Using PBEsol in VASP, we search for the share of Br replaced by I at which ZnSnBr6 (single layer) has an ionisation energy of 6.6 eV, to within 0.1 eV. Calculations are available only at 0, 33.3, 66.7 and 100 %.

A first run at 100 % returns 6.1 eV. At the extreme setting the first result was too low, which leaves settings on one side only. The next run, at 66.7 %, gave 6.3 eV.

We continue in the same direction to 33.3 %, since the previous step did not go far enough. This gives 6.6 eV. With this, the search for 6.6 eV is complete after three runs.